### In search of the right pressure: the effective electron mass of ZnCO3 (R-3c)

Calculations with optB88-vdW, performed in Quantum ESPRESSO 7.5, are used to locate the pressure at which ZnCO3 (R-3c) has an effective electron mass of 0.738 mₑ, within 0.005 mₑ. The geometries were not optimised in these calculations but taken from an earlier relaxation with PBEsol. Within this study, a crystal can be computed at 0, 5, 10, 15 and 20 GPa only.

A first calculation at 0 GPa yields 0.691 mₑ.

Since the first run already used an extreme setting and its result came out too low, there was no choice about the direction of the next step. That step was 5 GPa, with a result of 0.711 mₑ.

The two latest results, joined by a straight line, suggest about 11.8 GPa. At 10 GPa, the closest available value, the calculation gives 0.737 mₑ.

The value is acceptably close to 0.738 mₑ, and no further runs are required.